The question is which of 11 crystals of space group I4/mmm that contain carbon has a minimum optical phonon frequency of 91 cm⁻¹, within 4 cm⁻¹. I calculate the minimum optical phonon frequency for one candidate at a time with PBE in VASP.

Earlier calculations give the following mean nearest-neighbour distance for the candidates.

| candidate | mean nearest-neighbour distance (Å) |
|---|---|
| ZrHf4C5 | 2.320 |
| Hf2TiC3 | 2.228 |
| MgC2 | 1.568 |
| SrC2 | 1.767 |
| Hf2TaC3 | 2.263 |
| Hf3CN2 | 2.268 |
| CaC2 | 1.697 |
| HfTi2CN2 | 2.130 |
| Zr3CN2 | 2.303 |
| BaC2 | 1.844 |
| C | 1.524 |

For crystals of space group I4/mmm that contain carbon, earlier results show the mean nearest-neighbour distance and the minimum optical phonon frequency mostly moving in opposite directions: a larger mean nearest-neighbour distance, a lower minimum optical phonon frequency. I choose the candidates with this in mind.

1. I begin with SrC2 and obtain a minimum optical phonon frequency of 180 cm⁻¹.
2. The value is above the target. I move to BaC2, whose mean nearest-neighbour distance is larger (1.844 Å), and obtain 148 cm⁻¹.
3. Since the result exceeds the target, I choose HfTi2CN2, with a larger mean nearest-neighbour distance of 2.130 Å. It yields 183 cm⁻¹.
4. The result for HfTi2CN2 went against the expected direction, so the mean nearest-neighbour distance is not all that matters. I carry on with the search. With the result above the target, I go to a larger mean nearest-neighbour distance and calculate Hf3CN2 (2.268 Å). It gives 126 cm⁻¹.
5. Too high. The next candidate has a larger mean nearest-neighbour distance: ZrHf4C5 (2.320 Å). The result is 93 cm⁻¹.

This is the crystal sought. The search is complete.